The question taken up next concerns HfTiSi2C4 (P3m1): which biaxial strain in the (0001) plane gives it a minimum direct gap of 0.949 eV, to within 0.008 eV? It is settled by calculations with vdW-DF-cx in VASP. Calculations are available at -3, -1.5, 0, +1.5 and +3 % and at no other settings.

We begin at +3 %, where the calculation yields 1.109 eV. Too high a value from the first run, made at the end of the available range, leaves only one direction open. The next run therefore uses 0 % and gives 1.011 eV. A linear estimate from the last two results puts the target near −1.9 %. The closest setting that can be used is −1.5 %, where the result is 0.968 eV. The last step went in the right direction but not far enough, so the next run goes further, to −3 %. It gives 0.928 eV. No available setting meets the target of 0.949 eV within the tolerance. It lies between the results for −3 % and −1.5 %, which are neighbours, and the nearer one is −1.5 %, giving 0.968 eV. Joining the two results by a straight line gives about −2.2 %.